## A target ionisation energy among films that contain sulfur

Out of 15 films that contain sulfur, one with an ionisation energy of 4.936 eV is sought, within 0.050 eV. Each candidate is calculated in turn with LDA in CP2K.

Known values of the mean nearest-neighbour distance, from earlier calculations, are listed for each candidate below.

<table>
<tr><th>candidate</th><th>crystal structure</th><th>film</th><th>mean nearest-neighbour distance (Å)</th></tr>
<tr><td>SnPbTeS(11-20)</td><td>R3m</td><td>4.3 Å</td><td>2.6993</td></tr>
<tr><td>AlTlSeS(11-20)</td><td>R3m</td><td>5.5 Å</td><td>2.4603</td></tr>
<tr><td>Ga2Cu2Te3S(110)</td><td>–</td><td>8 Å, S at the surface</td><td>2.3952</td></tr>
<tr><td>GeSnS2(010)</td><td>Cm</td><td>7.8 Å</td><td>2.4659</td></tr>
<tr><td>CdBiS2Cl(001)</td><td>Pnma</td><td>18.8 Å</td><td>2.5598</td></tr>
<tr><td>Zr3Si3S4O8(001)</td><td>–</td><td>8 Å, S at the surface</td><td>1.8315</td></tr>
<tr><td>Sn2SeS(100)</td><td>Pmn2_1</td><td>4.1 Å</td><td>2.6359</td></tr>
<tr><td>SnS(010)</td><td>Pnma</td><td>6.0 Å</td><td>2.4599</td></tr>
<tr><td>Cd2SeS(11-20)</td><td>P3m1</td><td>6.3 Å</td><td>2.4949</td></tr>
<tr><td>Ti3Sn3Te2S10(110)</td><td>–</td><td>8 Å, Te at the surface</td><td>2.3989</td></tr>
<tr><td>CdPbSeS(11-20)</td><td>R3m</td><td>8.0 Å</td><td>2.5904</td></tr>
<tr><td>GaInSeS(100)</td><td>Pmn2_1</td><td>3.9 Å</td><td>2.4483</td></tr>
<tr><td>CdZnS2(11-20)</td><td>P3m1</td><td>7.9 Å</td><td>2.3115</td></tr>
<tr><td>SnSO(001)</td><td>P2_13</td><td>5.7 Å</td><td>2.1438</td></tr>
<tr><td>Bi2SO2(100)</td><td>I4/mmm</td><td>3.8 Å</td><td>2.2521</td></tr>
</table>

Previous results for films that contain sulfur suggest a link: a larger mean nearest-neighbour distance mostly comes with a lower ionisation energy. The choice of candidates follows this.

1. For a start, GaInSeS(100) is taken. Its ionisation energy is 5.622 eV.
2. Too high. The search moves to a larger mean nearest-neighbour distance and takes SnPbTeS(11-20) (2.6993 Å). Its result is 4.902 eV.

The result meets the target value 4.936 eV. This crystal is the one sought, found after two runs.